The question was which strain along [001] under uniaxial stress gave Sc6CdB2Sb (P4/mmm) a density of 4.368 g/cm³, within 0.006 g/cm³. It was answered with calculations using PBEsol in VASP 6.6.1. The set of settings at which runs could be made was restricted to 0, +1.2, +2.4 and +3.6 %.

Starting at 0 %, the calculated value was 4.443 g/cm³.

The run left the value too high. As stretching a crystal usually lowers its density, the setting was moved to +2.4 %, and the result was 4.367 g/cm³.

The tolerance was met at this point, and the search ended.